We determine the biaxial strain in the (100) plane at which the effective electron mass of Sr2ZnN2 (I4/mmm) reaches 0.305 mₑ, within 0.004 mₑ, using PBEsol calculations in VASP. Calculations are available only at -2, 0, +1 and +2 %.

At -2 %, the first calculation yields 0.529 mₑ. Because the first run, at the end of the range, produced a value above the target, the search continued on the only side left. The run at +1 % gave 0.316 mₑ. The last step moved in the right direction but not far enough, so the next run is at +2 %, further on. It gives 0.305 mₑ. The result meets the target of 0.305 mₑ within the tolerance, ending the search after three runs.